### Finding the wanted mean nearest-neighbour distance among crystals that contain oxygen

The question is which of 11 crystals that contain oxygen has a mean nearest-neighbour distance of 2.006 Å, within 0.010 Å. I calculate the mean nearest-neighbour distance with PBE in Quantum ESPRESSO, one candidate at a time.

Here is the known mean atomic mass of every candidate.

\begin{tabular}{lrr}
\hline
candidate & structure & mean atomic mass (u) \\
\hline
GeSn3O8 & Cmmm & 46 \\
Sc2Al3GaIn2O12 & R3 & 33 \\
Mg2ScTaO6 & Fm-3m & 37 \\
AlInCuO4 & R3m & 38 \\
Al6Cd4SO12 & I-43m & 36 \\
Nb2O5 & Pbam & 38 \\
GaPO4 & C222\_1 & 27 \\
LaHO & Fddd & 52 \\
GaCuO2 & Pna2\_1 & 41 \\
Zr2HfTiO8 & C222 & 45 \\
IrRu3O8 & P2/m & 52 \\
\hline
\end{tabular}

I let earlier results for crystals that contain oxygen guide the choice. In those, the mean nearest-neighbour distance is mostly larger where the mean atomic mass is higher.

For Al6Cd4SO12, the first candidate, the mean nearest-neighbour distance comes out at 1.889 Å. Too low, so I move to a higher mean atomic mass. GaCuO2 has 41 u and comes out at 1.897 Å. That is too low, so I take a crystal with a higher mean atomic mass next: Zr2HfTiO8, whose mean atomic mass is 45 u. It gives 2.021 Å. I have no untried candidate left in the range that matters. The data and the search rule put the mean atomic mass of the wanted crystal between 41 u and 45 u, yet every remaining crystal lies outside that window. Zr2HfTiO8 comes closest with 2.021 Å.